Mean nearest-neighbour distance of AlCu (R-3m) as a function of thickness of a film with (11-20) faces

For AlCu (R-3m), the thickness of a film with (11-20) faces is varied until the mean nearest-neighbour distance reaches 2.5699 Å, within 0.0003 Å. Each value comes from EAM in LAMMPS. The calculations can be run at 5.5, 6.9, 8.2 and 9.6 Å and at no other settings.

A first run at 6.9 Å yields 2.5694 Å. The result lies below the target. To find the direction, a second run at 9.6 Å follows, giving 2.5742 Å. The runs at 6.9 Å and 9.6 Å lie on either side of the target. A run at 8.2 Å in between gives 2.5701 Å. The result lies within the tolerance, and the search ends after three runs.